The question was which of 13 crystals of space group Cmc2_1 reaches a band gap of 0.913 eV within 0.200 eV, and we answered it by calculating one candidate at a time with r2SCAN+D3(BJ) in VASP 6.6.1. For each candidate the volume per atom is already known from earlier calculations:

| candidate | volume per atom (Å³) |
|---|---|
| In2S3 | 23.8 |
| GaInSeS2 | 23.3 |
| HgI2 | 40.3 |
| H2O | 9.5 |
| GaInS3 | 22.2 |
| In2Te3 | 34.1 |
| In2Te5 | 35.1 |
| AlGaO3 | 9.8 |
| LiSi2N3 | 9.5 |
| AlB2N3 | 7.1 |
| GaInTe3 | 32.2 |
| Mg3TeSe2 | 28.0 |
| GaInO3 | 12.3 |

Earlier results for crystals of space group Cmc2_1 show that those with a larger volume per atom mostly have a smaller band gap, which guides the choice among these candidates. The first candidate is GaInS3, whose band gap comes out as 2.287 eV. The result exceeds the target, so the next choice was GaInTe3, with its larger volume per atom of 32.2 Å³. It gives 0.804 eV. This is within the tolerance, so the crystal sought has been found after two runs.